# Finding the biaxial strain in the (001) plane that gives SrLi2Ga2 (I4/mmm) a chosen density

We want the biaxial strain in the (001) plane at which SrLi2Ga2 (I4/mmm) has a density of 3.52 g/cm³, within 0.01 g/cm³. To find it, runs are made with PET-OMat-S in UPET 0.3.1. Calculations can be run only at the following settings: 0, +1, +2 and +3 %.

The first run, at 0 %, gives 3.57 g/cm³. So far the result is too high. Given that stretching a crystal usually lowers its density, the setting on the side indicated is +1 %, and it yields 3.52 g/cm³. Since this is close enough to 3.52 g/cm³, the search ends at this point.